Among 9 crystals of space group P-4m2, the aim is to find one with a shear modulus of 23.7 GPa, within 0.8 GPa, calculating one candidate at a time with PBEsol+D3(BJ) in SIESTA.

Earlier calculations give the mean nearest-neighbour distance of each candidate, as listed below.

```
candidate  mean nearest-neighbour distance (Å)
Ga2AsP                                  2.3839
CdZnS2                                  2.3728
MgZnO2                                  1.9674
MgCdSe2                                 2.5793
HgCdSe2                                 2.6075
In2AsP                                  2.5683
MgCdTe2                                 2.7738
MgCdS2                                  2.4585
ZnHgSe2                                 2.4993
```

For crystals of space group P-4m2, earlier results indicate that a larger mean nearest-neighbour distance usually comes with a lower shear modulus. The search uses this as a guide.

For ZnHgSe2, the first candidate, the shear modulus comes out as 15.9 GPa. To bring the value up, the next candidate is CdZnS2, whose mean nearest-neighbour distance is smaller at 2.3728 Å. The result is 23.5 GPa. Here the tolerance is met, and this crystal is the one that was looked for.